Problem: find one of 12 indium vacancies in crystals that contain oxygen with a defect formation energy of 8.354 eV, allowing 0.100 eV. Calculations use PBE in VASP, one candidate at a time. The table lists the outward shift of the neighbours of every candidate, taken from earlier calculations.

| candidate | crystal structure | defect | mean outward shift of neighbours (Å) |
|---|---|---|---|
| MgIn2O4 | spinel | In vacancy, cell of 27 atoms | 0.22 |
| Sc2AlInO6 | R3 | In vacancy, cell of 39 atoms | 0.16 |
| AlInCu2O4 | Pnnm | In vacancy, cell of 31 atoms | 0.09 |
| GaIn2BiO6 | R3 | In vacancy (site 1 of 2), cell of 29 atoms | 0.19 |
| ScIn3O6 | R3 | In vacancy (site 3 of 3), cell of 29 atoms | 0.23 |
| GaIn3O6 | R3 | In vacancy (site 3 of 3), cell of 39 atoms | 0.18 |
| AlGaIn2O6 | P-6m2 | In vacancy, cell of 29 atoms | 0.25 |
| In2O3 | Ia-3 | In vacancy (site 1 of 2), cell of 39 atoms | 0.17 |
| ZnIn2O4 | spinel | In vacancy, cell of 27 atoms | 0.19 |
| MgAlInO4 | R3m | In vacancy, cell of 27 atoms | 0.22 |
| CrInH2O4 | Pm | In vacancy, cell of 31 atoms | 0.13 |
| ScZnInO4 | Imma | In vacancy, cell of 27 atoms | 0.18 |

Earlier results for indium vacancies in crystals that contain oxygen show that those with a larger outward shift of the neighbours mostly have a higher defect formation energy. This guides the choice of the next candidate.

We begin with the In vacancy in GaIn2BiO6 and obtain 5.282 eV.

The result falls short of the target. We therefore choose the In vacancy in AlGaIn2O6, whose outward shift of the neighbours is larger (0.25 Å), and obtain 8.341 eV.

The result meets the target of 8.354 eV, so this is the crystal that was looked for.